At which thickness of a film with (110) faces does the minimum direct gap of CdTe (zinc blende) come to 2.714 eV, within 0.020 eV? I answered this with calculations using PBE0@PBE in GPAW 26.7.0. I took the geometries from a prior relaxation with PBE. Only 7, 9.4, 11.7 and 14 Å can be used as settings.

I started at 14 Å, which gives 2.469 eV. The value from the first run, taken at an end of the range, was too low. The settings left to try all lie on the same side of it. Of these, 11.7 Å is next, with a result of 2.572 eV.

The last step went in the right direction but not far enough, so I continued to 9.4 Å. It gives 2.721 eV. That is close enough to the target of 2.714 eV, and no further runs were needed.